Which of 14 crystals with the rock-salt structure has a volume per atom of 13.06 Å³, give or take 1.00 Å³? To answer this, we calculate the volume per atom of one candidate after another, using BLYP in the unnamed plane-wave code. The mean atomic mass of every candidate is known in advance and is given in the following table.

| candidate | mean atomic mass (u) |
|---|---|
| ZrS | 61.6 |
| MnSe | 67.0 |
| TiC | 29.9 |
| TlBr | 142.1 |
| LaSe | 108.9 |
| BaS | 84.7 |
| LaBi | 173.9 |
| LaP | 84.9 |
| SnSe | 98.8 |
| KBr | 59.5 |
| AlN | 20.5 |
| ZrC | 51.6 |
| CsBr | 106.4 |
| MnO | 35.5 |

We can guide the search with a trend seen in earlier results for crystals with the rock-salt structure: where the mean atomic mass is higher, the volume per atom is mostly larger as well.

1. As a first candidate we take BaS, which gives 34.90 Å³.
2. The result lies above the target. Following the rule of thumb, we pick a crystal whose mean atomic mass is lower, namely AlN (20.5 u), and obtain 8.57 Å³.
3. A straight line through the last two results puts the target at a mean atomic mass of about 31.4 u. Nearest remaining: TiC (29.9 u), which gives 10.51 Å³.
4. From the last two results, a linear estimate gives a mean atomic mass of roughly 42.3 u. Among the candidates left, MnO is nearest with 35.5 u. The result is 11.38 Å³.
5. The result lies below the target. Following the rule of thumb, we pick a crystal whose mean atomic mass is higher, namely ZrC (51.6 u), and obtain 13.49 Å³.

With this result the search is over, because this crystal is the one being sought.